Screening films with (11-20) faces that contain selenium for a given ionisation energy

Using PBEsol in VASP, we calculate the ionisation energy of 8 films with (11-20) faces that contain selenium one by one until a value of 4.84 eV, within 0.05 eV, is found. The band gap of each candidate is known from earlier calculations and is listed below.

```
candidate          crystal structure   film  band gap (eV)
Pb5TeSe4(11-20)                 R-3m  8.7 Å            0.9
GaCuSeS(11-20)                  P3m1  7.7 Å            0.7
MgZn3Se2S2(11-20)               P3m1  3.9 Å            3.0
Zn2Cd2SeS3(11-20)                R3m  4.0 Å            2.3
CdPbTeSe(11-20)                 P3m1  9.2 Å            1.3
Cd2SeS(11-20)                   P3m1  8.4 Å            1.7
CdPbSeS(11-20)                   R3m  8.2 Å            1.2
Zn3Te2Se(11-20)                 P3m1  6.3 Å            1.6
```

For films with (11-20) faces that contain selenium, earlier results indicate that the ionisation energy is mostly higher where the band gap is larger. This trend guides the search. As the first candidate, Pb5TeSe4(11-20) has an ionisation energy of 4.76 eV. To raise the result, we select CdPbSeS(11-20), with a larger band gap of 1.2 eV. Its value is 4.88 eV. The search is thus complete after two runs, with this crystal as the result.